The question was which of 9 crystals that contain cobalt had an elastic constant C11 of 268 GPa, within 7 GPa. We calculated the elastic constant C11 one candidate at a time, with PBE in CP2K 2026.2.

The formation energy of every candidate was already known from earlier calculations. Here they are.

```
candidate	formation energy (eV/atom)
ZrCoAs (half-Heusler)	-0.83
TiCoAs (half-Heusler)	-0.80
MnAlCoSi (F-43m)	-0.38
CoNi2Sn6 (I4/mmm)	-0.03
LuCo2SiGe (I4mm)	-0.64
TaCo2Ir (P4/mmm)	-0.37
CoPt2Si6 (I4/mmm)	-0.40
Al2CoCu (Heusler)	-0.35
TiAlCoAg (P4mm)	-0.25
```

We relied on a trend seen in crystals that contain cobalt. Where the formation energy was higher, the elastic constant C11 was mostly lower. The next candidate was picked on that basis.

1. The search began with CoPt2Si6, which gave 229 GPa.
2. Below the target. A crystal with a lower formation energy was needed. We took LuCo2SiGe (−0.64 eV/atom), which gave 231 GPa.
3. The result was below the target. We chose TiCoAs, whose formation energy was lower at −0.80 eV/atom. It gave 272 GPa.

This was the one. It met the target of 268 GPa, and the search ended after three runs.